This section determines the shear strain between [001] and [010] at which the mean nearest-neighbour distance of Fe2Co3Ni3 (Pmc2_1) reaches 2.4961 Å, within 0.0010 Å, using EAM calculations in LAMMPS 22 Jul 2025. Calculations are available only at the settings 0, +1.8, +3.6 and +5.4 %.

Starting at 0 %, the calculation returns 2.5031 Å.

The value from the first run, made at the end of the available range, is too high. The search accordingly moves to the settings that remain on one side, beginning with +1.8 %, which gives 2.4965 Å.

This satisfies the tolerance, which concludes the search.